# Setting the minimum direct gap of K3Sb (P6_3/mmc) through the isotropic strain

The question is at which isotropic strain the minimum direct gap of K3Sb (P6_3/mmc) reaches 0.42 eV, within 0.01 eV. I answer it with PBEsol calculations in the unnamed code. Keep in mind that the setup allows 0, +0.75, +1.5 and +2.25 % and nothing else.

My first run is at 0 %. It gives 0.46 eV. The first run was made at an extreme of the available settings, and the value obtained was too high. Only the settings on one side therefore remain, and +1.5 % is taken next. It gives 0.38 eV.

From the last two runs, a linear estimate gives about +0.75 %. The nearest available setting is +0.75 %, and there I get 0.42 eV. That result is close enough to 0.42 eV, and the search ends after three runs.